The aim here is to find the biaxial strain in the (100) plane that gives Ga2SeS2 (Imm2) a volume per atom of 24.4 Å³, within 0.1 Å³. All runs use PBE, in VASP 6.6.1. The calculations cover only the settings -1.2, 0, +1.2 and +2.4 %.

The first run, at 0 %, gives 23.8 Å³.

The result so far is too low. Since stretching a crystal usually gives it more volume, the next setting is +2.4 %. It gives 24.8 Å³.

A straight line through the last two points crosses the target at about +1.4 %. The run at +1.2 %, the nearest setting, gives 24.3 Å³.

The result is close enough to the target. The search took three runs.